### Screening crystals that contain molybdenum for a chosen density

The search covers 10 crystals that contain molybdenum, looking for a density of 10.380 g/cm³ within 0.300 g/cm³. I calculated the density for one candidate at a time, with SCAN in GPAW 26.7.0. What we did know from the start is the mean atomic mass of each crystal:

| candidate | mean atomic mass (u) |
|---|---|
| HfMoN2 (P-6m2) | 75.6 |
| PtMoS4 (Imma) | 69.9 |
| FeMoP2 (P-3m1) | 53.4 |
| CoMo2 (fluorite) | 83.6 |
| MoGe3 (Pm-3n) | 78.5 |
| PtMo3 (Cu3Au type) | 120.7 |
| CoNiMo2Si8 (P2/m) | 44.5 |
| RuMoGe (P-6m2) | 89.9 |
| WMo (Cmmm) | 139.9 |
| MoSnS4 (Imma) | 57.1 |

Earlier results for crystals that contain molybdenum show that those with a higher mean atomic mass mostly have a higher density. That gives a sensible way to choose which candidate to try.

1. For the first run I took FeMoP2, and the result is 6.826 g/cm³.
2. The result is below the target. I therefore moved to a crystal with a higher mean atomic mass, namely CoMo2 (83.6 u), which gives 9.063 g/cm³.
3. The value is too low. Going to a higher mean atomic mass leads to RuMoGe at 89.9 u, which gives 10.422 g/cm³.

This is close enough to the target of 10.380 g/cm³, so the search ends here, after three runs.